Target for LiAlO2 (P3m1): lattice parameter c of 5.1908 Å, tolerance 0.0070 Å. The setting varied is share of Al replaced by Ga. Calculations use PBE in ABINIT 10.8.3. The available settings are 0, 33.3, 66.7 and 100 %, and no others can be run.

At 66.7 % the result is 5.1528 Å. Result too low, direction unknown. At 0 %: 5.0595 Å. Straight-line estimate: 94 %. Next run at 100 %, the nearest available, returns 5.1922 Å. Done: 5.1922 Å at 100 %. Three runs in all.